For HC (P-3m1), the minimum direct gap is to be brought to 10.31 eV, within 0.03 eV, by varying the shear strain between [11-20] and [1-100]. Calculations with non-SCC DFTB in DFTB+ supply the values. All structures had been relaxed with PBE+D3(BJ) before these calculations. Runs can be performed at 0, +1.5, +3 and +4.5 % and at no other settings.

At 0 %, the starting point, the result is 10.82 eV.
A value too high at the extreme setting leaves settings on one side only. Of these, +3 % comes next. Its result is 10.54 eV.
The last two runs, joined by a straight line, meet the target near +5.5 %. Of the available settings, +4.5 % is closest. It gives 10.30 eV.
With the target at 10.31 eV, the result falls within the tolerance. The search therefore stops.

Below, the same runs appear in tabular form, earliest first.

| strain (%) | minimum direct gap (eV) |
|---|---|
| 0 | 10.82 |
| 3 | 10.54 |
| 4.5 | 10.30 |